The goal is a transverse strain of 0.8 % for Al3Ga3Sb2As3P (Cm), within 0.1 %. We look for the strain along [100] under uniaxial stress that gives it. The runs use PET-MAD-S 1.6+D3(BJ) in UPET. There are runs at -3, -1.5, +1.5 and +3 %. Those are the only settings we can use.

The first run is at +1.5 %. It gives -0.3 %.

Right now we are too low. From physics, a crystal that is stretched in one direction usually shrinks across it. So the next run should use -1.5 %. That run gives 0.4 %.

Use the last two points for a linear estimate. That gives about -3.2 %. The available setting nearest to it is -3 %, with 0.8 %.

This is close enough to 0.8 %. We are done, after three runs.

Below is the full list of runs. Each row is one run, in the order it was made.

```
strain (%)  transverse strain (%)
1.5                          -0.3
-1.5                          0.4
-3                            0.8
```